### Tuning the density of W3Si4Ge2 (Cm) through the pressure

At which pressure does the density of W3Si4Ge2 (Cm) come to 10.588 g/cm³, within 0.020 g/cm³? This question is answered here with PBE calculations in Quantum ESPRESSO 7.5. Only the settings 0, 2, 4 and 8 GPa were available for the runs.

A first run was made at 8 GPa and gave 10.871 g/cm³. It is known that pressure raises the density. As the current value was too high, this pointed towards 4 GPa, and that run returned 10.682 g/cm³. Drawing a straight line through the last two results, the target would be reached at about 2.0 GPa. The closest setting available is 2 GPa, and it gives 10.582 g/cm³. As this falls within the allowed deviation from 10.588 g/cm³, the search stopped here, having taken three runs in total.